Search among crystals that contain phosphorus for a specified band gap

Among 13 crystals that contain phosphorus, the one with a band gap of 1.641 eV, within 0.050 eV, was sought. The band gap was calculated for one candidate at a time with PBE+D3 in SIESTA 5.4.2. The geometries were taken from an earlier relaxation with PBE. For all candidates, the mean atomic mass is known in advance, as listed below.

\begin{tabular}{lrr}
\hline
candidate & structure & mean atomic mass (u) \\
\hline
InP & wurtzite & 73 \\
In10SbAsP8 & Pm & 80 \\
Al5As4P & R3m & 47 \\
GaInAsP & P3m1 & 73 \\
AlIn5P6 & P31m & 66 \\
GaIn2P3 & I-4m2 & 65 \\
Al2GaP3 & I-4m2 & 36 \\
Ga3In4P7 & R3m & 63 \\
Al10SbAsP8 & Pm & 36 \\
Al3As2P & P3m1 & 44 \\
Ga5As3P2 & R3m & 64 \\
Ga3As2P & Cm & 65 \\
InBSbP & P3m1 & 70 \\
\hline
\end{tabular}

Among crystals that contain phosphorus, a higher mean atomic mass has been found in earlier results to go mostly with a smaller band gap, and the choice of candidates was guided accordingly.

The search was begun with Ga5As3P2, for which 0.728 eV was obtained. As the value fell short of the target, Al2GaP3, whose mean atomic mass is lower at 36 u, was calculated next and gave 1.609 eV. Since the result corresponds to the target of 1.641 eV, this crystal was taken as the one sought.